### Finding the biaxial strain in the (001) plane that gives SrCaTi2O6 (Cmmm) a wanted band gap

We want to find the biaxial strain in the (001) plane at which SrCaTi2O6 (Cmmm) attains a band gap of 4.05 eV, to within 0.01 eV. This is done with a series of calculations using GLLB-SC in GPAW 26.7.0. It should be kept in mind that the geometries come from a prior relaxation with r2SCAN. The calculations, however, can only be carried out at -2, -1, 0, +1 and +2 %, and at no other settings.

At 0 %, the initial run gives a value of 3.96 eV. The result is too low, but a single run leaves the direction open. A second calculation at +1 % gives 3.92 eV. A linear estimate from the last two runs places the target at roughly -2.2 %, so the next run is at the nearest available setting, -2 %. It gives 4.05 eV. This meets the target of 4.05 eV within the tolerance, and so the search is finished.